Among 8 films that contain phosphorus, we looked for a crystal whose ionisation energy came to 3.5 eV, to within 0.1 eV, running revPBE+D3(BJ) in CP2K 2026.2 for one candidate at a time. All the crystal structures had been relaxed beforehand with PBE, and those were the structures the calculations used. Here is the band gap for each candidate, as known from earlier calculations.

```
candidate,crystal structure,film,band gap (eV)
InBP2(11-20),R3m,3.7 Å,1.2
Sr3Ca6BiAs2P3(110),–,"9 Å, As at the surface",0.2
Al2GaIn2P5(11-20),R3m,4.0 Å,2.2
Al2AsP(11-20),R3m,6.0 Å,0.4
AlGaInP3(010),Cm,6.0 Å,0.7
SrCa2BiP(110),–,"9 Å, Bi at the surface",0.3
Sr3Ca6BiSb2P3(110),–,"9 Å, Sb at the surface",0.4
In5AsP4(100),I-4m2,6.4 Å,0.7
```

The choice was guided by earlier results for films that contain phosphorus, where those with a larger band gap mostly also had a higher ionisation energy.

The search began with AlGaInP3(010), at 5.5 eV. It was too high, so we went for a crystal with a smaller band gap. That was Sr3Ca6BiAs2P3(110), at 0.2 eV, and it came out at 3.3 eV. The linear estimate from the last two results gave a band gap of about 0.2 eV for the target. Nearest among the rest was SrCa2BiP(110), at 0.3 eV, with a result of 3.5 eV. SrCa2BiP(110) met the target with 3.5 eV, after three runs.